**Li4HgGeO4 (C2/m): matching a target lattice parameter b through the pressure**

For Li4HgGeO4 (C2/m), we looked for the pressure at which the lattice parameter b was 2.888 Å, give or take 0.007 Å. We ran PBEsol in VASP 6.6.1 at one setting after another. We could only run calculations at 0, 3, 6 and 12 GPa, so we limited the search to these settings.

Our first run was at 6 GPa. It gave 2.854 Å.

At this point the value was too low. We knew that pressure usually shortens the lattice parameters, so we chose 3 GPa as the next setting, on the side that this pointed to. It gave 2.891 Å.

That was close enough, and the search ended here.

An interpolation between the runs put the exact value of 2.888 Å at about 3.24 GPa.